### Finding the biaxial strain in the (001) plane that gives VMn (CsCl type) a desired volume per atom

The question here is at which biaxial strain in the (001) plane the volume per atom of VMn (CsCl type) reaches 11.061 Å³, within 0.020 Å³. Calculations with PBEsol in Quantum ESPRESSO are used to answer it. Calculations are available only at the following settings: -3, -2, -1 and 0 %.

We begin at 0 % and obtain 11.414 Å³. With the result too high, we can rely on a simple physical fact: stretching a crystal usually gives it more volume. The setting that this suggests next is −2 %, and it gives 11.075 Å³. Since this agrees with 11.061 Å³ within the tolerance, the search is complete after two runs.